# The biaxial strain in the (001) plane required for a target band gap of Sr2MgWO6 (I4/m)

For Sr2MgWO6 (I4/m), the biaxial strain in the (001) plane is sought at which the band gap comes to 2.985 eV within 0.006 eV. The runs use PBEsol in VASP. Calculations are available only at the following settings: -1, 0, +1 and +2 %.

The run at -1 % comes first and gives 3.065 eV. Because the first setting lay at the limit of the range and the value came out too high, only one side is left to search. The run at 0 % gives 3.017 eV.

By a linear estimate, the target lies at about +0.7 %. The next run uses the nearest available setting, +1 %, and gives 2.982 eV. The value falls inside the tolerance around the target, 2.985 eV, and the search ends.

The table lists each of these runs in sequence.

```
strain (%),band gap (eV)
-1,3.065
0,3.017
1,2.982
```